This search uses PET-OMat-S in UPET to find out at which share of Nb replaced by Mo the formation energy of Ta2Nb3WC3N3 (P31m) comes to -0.390 eV/atom, within 0.020 eV/atom. Runs can be done only at 0, 33.3, 66.7 and 100 %, and at no other settings.

At 0 %, the first result is -0.697 eV/atom. Run one used an extreme setting, and its value was too low. That leaves settings on one side only, and 66.7 % comes next, giving -0.468 eV/atom. The last two runs, joined by a straight line, suggest about 89 %. At 100 %, the nearest setting on offer, the result is -0.346 eV/atom. This one has no exact answer. 66.7 % and 100 % sit next to each other and their results enclose -0.390 eV/atom, but both are outside the tolerance. 100 % gives the closest value, -0.346 eV/atom. Drawing a straight line between the two results, the target would be reached at around 88 %.

Below is a summary of all runs, in the same order in which they were carried out.

```
share replaced (%)  formation energy (eV/atom)
0                                       -0.697
66.7                                    -0.468
100                                     -0.346
```